The task is to find the strain along [100] under uniaxial stress that brings the band gap of SiO2 (rutile) to 5.510 eV, within 0.010 eV, using PBE+D3 in CP2K. These calculations start from structures relaxed earlier with another method, namely PBEsol. Here the choice is fixed in advance: a run is possible at -1, 0, +1 and +2 % and at no other setting.

Starting with 0 %, the result is 5.476 eV. That's too low, and from one run we can't tell which way to move, so the next run is at -1 %. It gives 5.533 eV. Neither -1 % nor 0 % gets within the tolerance, even though 5.510 eV lies between their results and they are neighbouring settings. So no setting fits. -1 % is the nearer one at 5.533 eV, and a straight-line estimate gives about -0.6 %.